## Target minimum direct gap of CrO3 (Ama2): scan over biaxial strain in the (001) plane

This search looked for the biaxial strain in the (001) plane at which CrO3 (Ama2) had a minimum direct gap of 1.99 eV, within 0.01 eV. All runs used PBE+D3(BJ) in the unnamed plane-wave code. Runs could be carried out only at -3.6, -2.4, -1.2 and 0 %.

A first run was made at 0 %. It gave 2.11 eV. The first result, obtained at the end of the available range, was too high. Only one direction was left to search, and -1.2 % was tried next. It gave 2.07 eV. The last two runs, joined by a straight line, pointed to about -3.6 %. The next run was therefore made at -3.6 %, the nearest available setting, and gave 1.99 eV. The value fell within the tolerance around the target of 1.99 eV, which ended the search.